This memo tracks a search: for SiGe (zinc blende), what thickness of a hydrogen-capped film with (110) faces brings the electron affinity to 3.491 eV within 0.030 eV? Each run uses PBEsol in Quantum ESPRESSO 7.5. We can run the calculations at 3.9, 5.9, 7.9 and 9.8 Å and at no other settings.

At 5.9 Å, the first result is 3.244 eV.

This falls short of the target, but from one run the direction is unclear. A run at 3.9 Å gives 2.891 eV.

Wrong direction. We turn around and run 7.9 Å, which gives 3.409 eV.

Still short of the target after a step in the right direction, we continue to 9.8 Å, which gives 3.504 eV.

Good enough: it is inside the tolerance band around 3.491 eV, so no further runs are needed.